The question was which of 15 silicon vacancies in crystals that contain oxygen had a defect formation energy of 14.073 eV, within 0.100 eV. We calculated the defect formation energy one candidate at a time, with MACE-MPA-0+D3(BJ) in MACE 0.3.16. From earlier calculations we already had the maximum shift of a host atom of each candidate, listed below.

| candidate | crystal structure | defect | max. shift of a host atom (Å) |
|---|---|---|---|
| Si3GeO8 | Cmmm | Si vacancy (site 2 of 2), cell of 23 atoms | 0.11 |
| ZnSiO3 | R32 | Si vacancy, cell of 39 atoms | 0.32 |
| Si2CO6 | C2 | Si vacancy, cell of 35 atoms | 0.39 |
| SiO2 | I4_1/amd | Si vacancy, cell of 29 atoms | 0.22 |
| HfSiO4 | Cmmm | Si vacancy, cell of 23 atoms | 0.45 |
| LaScSi2O7 | C2 | Si vacancy, cell of 32 atoms | 1.12 |
| MgZnSiO4 | Imma | Si vacancy, cell of 27 atoms | 0.41 |
| In2Si2O7 | C2/m | Si vacancy, cell of 32 atoms | 0.26 |
| SnSiO4 | Cmmm | Si vacancy, cell of 23 atoms | 0.32 |
| HfSi2SnO8 | I-4m2 | Si vacancy (site 1 of 2), cell of 35 atoms | 0.07 |
| Th2SiGeO8 | I-4m2 | Si vacancy, cell of 47 atoms | 0.22 |
| SiGeO4 | P-42_1m | Si vacancy, cell of 23 atoms | 0.13 |
| ZrHfSi2O8 | I-4m2 | Si vacancy (site 2 of 2), cell of 35 atoms | 0.07 |
| Si2N2O | Cmc2_1 | Si vacancy, cell of 29 atoms | 0.26 |
| Mg2SiO4 | spinel | Si vacancy, cell of 55 atoms | 0.20 |

Among silicon vacancies in crystals that contain oxygen, earlier results showed a larger maximum shift of a host atom mostly going with a lower defect formation energy, and that guided which candidate we picked.

1. The search began with the Si vacancy in MgZnSiO4, at 11.649 eV.
2. It was too low, so we went for a crystal with a smaller maximum shift of a host atom. That was the Si vacancy in HfSi2SnO8, at 0.07 Å, and it came out at 14.755 eV.
3. The linear estimate from the last two results gave a maximum shift of a host atom of about 0.14 Å for the target. Nearest among the rest was the Si vacancy in SiGeO4, at 0.13 Å, with a result of 14.093 eV.

So this was the crystal we had been looking for.